We look for the biaxial strain in the (0001) plane that gives InP (wurtzite) a strain normal to the plane of −1.118 %, to within 0.100 %, using WC in Quantum ESPRESSO. We can run the calculations only at -2, -1, +1 and +2 %.

First run at −1 %: 0.578 %. The value so far is too high. Since a crystal that is stretched in a plane usually gets thinner across it, the next run moves to +1 %, which gives −0.560 %. We fit a straight line to the last two runs, which hits the target near +2.0 %. The run at +2 %, closest to that, gives −1.101 %. This meets the target of −1.118 %, so no further runs are needed.

The following table collects the runs above in chronological order.

```
strain (%)  normal strain (%)
−1                      0.578
1                      −0.560
2                      −1.101
```